Strain along [100] under uniaxial stress required for a target mean nearest-neighbour distance in Ge2TeS (Cm)

At which strain along [100] under uniaxial stress does Ge2TeS (Cm) have a mean nearest-neighbour distance of 2.630 Å, within 0.001 Å? This is determined with rev-vdW-DF2 calculations in CP2K 2026.2. The available settings are limited to -2.4, -1.2, 0, +1.2 and +2.4 %. No other values can be run.

Starting at +1.2 % gives 2.618 Å. Below target, direction unknown. Next run at -1.2 %: 2.626 Å. A linear estimate from the last two runs puts the target at about -2.4 %. The run at -2.4 %, the closest setting, gives 2.630 Å. With this result inside the tolerance, the search ends. It took three runs.